For Al2B3P5 (Cm), we seek the share of P replaced by As giving a formation energy of −0.1339 eV/atom, with a tolerance of 0.0100 eV/atom, from PBEsol calculations carried out in VASP. Calculations are available only at 0, 40, 60, 80 and 100 %.

A first run at 80 % returns −0.0601 eV/atom. The result lies above the target. To establish the direction, a second run at 40 % is needed, and it gives −0.1605 eV/atom.

With the target bracketed by 40 % and 80 %, the next calculation is at 60 %, yielding −0.1028 eV/atom. The target of −0.1339 eV/atom lies between the results for 40 % and 60 %, which are neighbouring settings, but neither is within the tolerance. The closer one is 40 %, with −0.1605 eV/atom. Linear interpolation between the two reaches the target at about 49 %.

The runs described above are listed below in the order in which they were made.

```
share replaced (%)	formation energy (eV/atom)
80	-0.0601
40	-0.1605
60	-0.1028
```